**Locating a crystal of a given longitudinal speed of sound among crystals that contain lead**

Which of 10 crystals that contain lead reaches a longitudinal speed of sound of 2.931 km/s within 0.060 km/s? We answer this by calculating each candidate in turn with PET-OMAD-S in UPET.

We start from the mean atomic mass, which the table gives for each candidate.

```
candidate,structure,mean atomic mass (u)
HgPb3F8,Pm-3m,81.18
CdPbSeS,R3m,107.66
PtRhPb4,I422,187.80
SiGePbC,R3m,79.98
La3PbS4,Pm-3m,94.02
Pb4TeSeS2,R3m,137.44
PbAs2O6,P-31m,50.34
GeSn2Pb,Pm,129.31
BaPbF4,P4/mmm,70.09
Sn3Pb3Te5S,Pmmm,137.32
```

Among crystals that contain lead, a higher mean atomic mass mostly goes with a lower longitudinal speed of sound, according to earlier results. The search uses this to pick the next candidate.

1. We begin with La3PbS4, which gives 4.553 km/s.
2. Too high. The next candidate, Pb4TeSeS2, has a higher mean atomic mass (137.44 u) and yields 3.158 km/s.
3. Since the value lies above the target, we choose a higher mean atomic mass and calculate PtRhPb4 (187.80 u), which gives 2.895 km/s.

It is the crystal the search is after, so no further candidate is checked.